Calculations with LDA, carried out in Quantum ESPRESSO 7.5, are used to find the biaxial strain in the (0001) plane that brings the minimum direct gap of ScGa2InO6 (R3) to 3.315 eV, within 0.007 eV. Calculations are available only at the following settings: -1.5, -1, -0.5 and 0 %.

The search begins at 0 %, with a result of 3.221 eV. Too low a value at the very first setting, which lies at one end of the range, leaves settings on one side only. Of these, −0.5 % is tried next and gives 3.274 eV.

A straight line through the last two runs reaches the target at about −0.89 %. The nearest available setting is −1 %, which gives 3.316 eV. The search is complete after three runs, since the result lies within the tolerance.

For reference, the runs appear here in the order in which they were made.

```
strain (%)  minimum direct gap (eV)
0                             3.221
−0.5                          3.274
−1                            3.316
```